**Matching a wanted density within crystals that contain tin**

There are 15 crystals that contain tin to choose from. We want a density of 10.1 g/cm³, with a tolerance of 0.2 g/cm³. GPAW 26.7.0 computes one candidate at a time with PBEsol. We already know the mean atomic mass of every candidate. The table lists these values.

```
candidate	structure	mean atomic mass (u)
Si5Sn	P2/m	43.19
GaSnF5	Immm	40.49
InAu3Sn4	P-3m1	147.57
NiCuAg2Sn2	Immm	95.90
Zn2Sn2SbP3	C2	72.86
Sn2Pb2SeS3	I4/mmm	103.37
SnPb2S3	P-3m1	104.88
SnPF	P-6m2	56.23
Sc3Cd2AgSn3	Amm2	91.52
Ag2SnBr6	Fm-3m	90.43
HfSnSe4	Cmmm	102.18
GeSn3O8	I-42m	46.40
MnCo2Sn	Heusler	72.88
SnSiO4	I4_1md	35.13
InCuAu2Sn2	Immm	134.95
```

For crystals that contain tin, mean atomic masses and densities mostly rise together in earlier results. So a higher mean atomic mass points to a higher density. The choice follows this rule.

SnPF is calculated first. Its density is 5.8 g/cm³. This is too low. So a crystal with a higher mean atomic mass comes next. That is SnPb2S3, with a mean atomic mass of 104.88 u. It gives 7.0 g/cm³. Too low. The next candidate needs a higher mean atomic mass. We take InAu3Sn4, at 147.57 u. The result is 10.2 g/cm³. This crystal is the one we were looking for. The search ends.